The task is to find, among 12 crystals that contain lead, a crystal with a volume per atom of 12.03 Å³, give or take 0.60 Å³. Calculations with AM05, carried out in VASP 6.6.1, are made for one candidate after another. For each candidate, the mean atomic mass is known in advance, as shown in the following table.

```
candidate    structure  mean atomic mass (u)
HgPdPb4           I422                189.30
NbGaPb2O6         Amm2                 67.30
SnPb2SeS2           Cm                112.70
Zr2Pb2N3F3        Pmmm                 69.59
Pb2SeS            R-3m                131.36
ZrSnPb2O6       P4/mmm                 72.03
Ge6SnPb           P3m1                 95.21
PbBi2Te4         I-4m2                162.22
Hf2Sn2Pb3C3        R3m                125.20
PbSe         rock salt                143.09
CdPbH4          P4/mmm                 53.94
SiPb             I-4m2                117.64
```

The choice of candidates is guided by what earlier results show for crystals that contain lead, namely that those with a higher mean atomic mass mostly have a larger volume per atom.

For the first candidate, HgPdPb4, the volume per atom is found to be 25.57 Å³. Since the value lies above the target, we turn to a crystal with a lower mean atomic mass, namely SnPb2SeS2 with 112.70 u, and obtain 25.98 Å³. With SnPb2SeS2, the value moved away from the target rather than toward it. This shows that the mean atomic mass is not the only factor, and the search goes on. Because the last value is too high, the next candidate should have a lower mean atomic mass. CdPbH4, at 53.94 u, is chosen and yields 12.23 Å³. With that, the search is over, since this crystal matches the target within the tolerance after three runs.